## Among crystals that contain bromine, a crystal with the wanted mean nearest-neighbour distance

Which of 14 crystals that contain bromine has a mean nearest-neighbour distance of 2.422 Å, within 0.030 Å? The mean nearest-neighbour distance is calculated with r2SCAN in GPAW, one candidate at a time. For every candidate, the mean atomic mass is known in advance. The values are as follows.

```
candidate            structure  mean atomic mass (u)
Cs2SnBr4Cl2             I4/mmm                    86
InBr3                     R-3c                    89
Cs2TeBr6                 Fm-3m                    97
LiBr                 rock salt                    43
CaLiBr3       cubic perovskite                    57
TlBr                      Cmcm                   142
Tl2IBr                  P4/mmm                   154
CdBiS2Br                  C2/m                    93
TaCuBr2F                  Pmmm                    85
Li2BrCl                   P3m1                    32
CsSnBr2Cl               P4/mmm                    89
AgBr                      Cmcm                    94
CsRbPdBr3Cl3                C2                    75
NaBr                 rock salt                    51
```

Earlier results for crystals that contain bromine show that those with a higher mean atomic mass mostly have a larger mean nearest-neighbour distance. This guides the choice of the next candidate. For the first candidate, NaBr, the calculated mean nearest-neighbour distance is 2.977 Å. The result lies above the target. The next candidate therefore has a lower mean atomic mass: Li2BrCl, at 32 u, which gives 2.415 Å. This matches the target of 2.422 Å, so the search stops with this crystal.